Among 12 crystals that contain zirconium, a crystal with a shear modulus of 22 GPa is sought, with a tolerance of 5 GPa. Each candidate is calculated in turn, using PET-MAD-S 1.6 in UPET 0.3.1.

The table below lists the mean nearest-neighbour distance for each candidate. The values come from earlier calculations.

```
candidate    structure  mean nearest-neighbour distance (Å)
CaZrAg2Pb2       P-62m                                2.938
Zr2Hf2CN2           P2                                2.252
Zr2HfCN2          Immm                                2.285
ZrVRu            P-62m                                2.612
ZrHf3N4         I4/mmm                                2.262
ZrTi7N4           Amm2                                2.069
Zr10AlGaSb6      P-31m                                2.870
Zr4Se3S5            P1                                2.572
MgZr2Ti         P4/mmm                                3.046
ZrHf2SnS8         C2/m                                2.558
ZrHfN2          P4/mmm                                2.282
Zr2HfTiN4         C2/m                                2.218
```

For crystals that contain zirconium, earlier results link mean nearest-neighbour distance and shear modulus. Those with a larger mean nearest-neighbour distance mostly have a lower shear modulus. This relation guides the choice.

The first candidate, ZrTi7N4, gives 102 GPa. Since the result lies above the target, a crystal with a larger mean nearest-neighbour distance is taken next: ZrHf2SnS8, at 2.558 Å, which gives 28 GPa. A straight line through the last two points indicates a mean nearest-neighbour distance of about 2.598 Å, and ZrVRu, whose mean nearest-neighbour distance of 2.612 Å is the nearest among the rest, returns 30 GPa. The rule of thumb fails for ZrVRu, whose result moved away from the target. The mean nearest-neighbour distance does not determine everything. Since the result is too high, Zr10AlGaSb6 is chosen next for its larger mean nearest-neighbour distance of 2.870 Å. It yields 59 GPa. The result for Zr10AlGaSb6 runs against the expected trend. Thus the mean nearest-neighbour distance is not the only factor. Since the result is too high, MgZr2Ti is chosen next for its larger mean nearest-neighbour distance of 3.046 Å. It yields 25 GPa. The target was 22 GPa, and this result lies within the tolerance. This crystal is therefore the one that was sought.